The aim is to find, among 11 films with (11-20) faces, a crystal whose electron affinity is 4.04 eV to within 0.06 eV. Candidates are calculated one after another using LDA in VASP 6.6.1. Prior to these calculations, all structures were relaxed using PBE. For each candidate, the band gap has already been calculated. These values are as follows.

| candidate | crystal structure | film | band gap (eV) |
|---|---|---|---|
| SiGe(11-20) | P-3m1 | 7.9 Å, H-capped | 1.30 |
| ZnCd2SeS2(11-20) | P3m1 | 8.3 Å | 1.53 |
| MgZnO2(11-20) | P3m1 | 9.9 Å | 1.98 |
| AlN(11-20) | wurtzite | 7.8 Å | 2.68 |
| ScInCdO4(11-20) | R3m | 8.7 Å | 1.36 |
| GaAlN2(11-20) | P3m1 | 7.9 Å | 1.99 |
| MgSnO3(11-20) | R-3 | 10.7 Å | 1.18 |
| LiTaO3(11-20) | R3c | 10.4 Å | 3.33 |
| Al3GaInAs5(11-20) | R3m | 6.2 Å | 0.35 |
| Al3Ga2SbAs4(11-20) | R3m | 8.3 Å | 0.92 |
| GeSn3(11-20) | P3m1 | 6.8 Å, H-capped | 1.16 |

Previous calculations on films with (11-20) faces show that a smaller electron affinity is mostly found together with a larger band gap. The next candidate is chosen with this in mind. The first candidate is AlN(11-20), with an electron affinity of 3.27 eV. Being too low, the last result points to a smaller band gap. MgZnO2(11-20), with 1.98 eV, is calculated next and gives 4.13 eV. A linear estimate places the target at a band gap of about 2.05 eV. The closest remaining choice, GaAlN2(11-20) with 1.99 eV, returns 4.01 eV. With this result inside the tolerance, the crystal is identified and the search stops.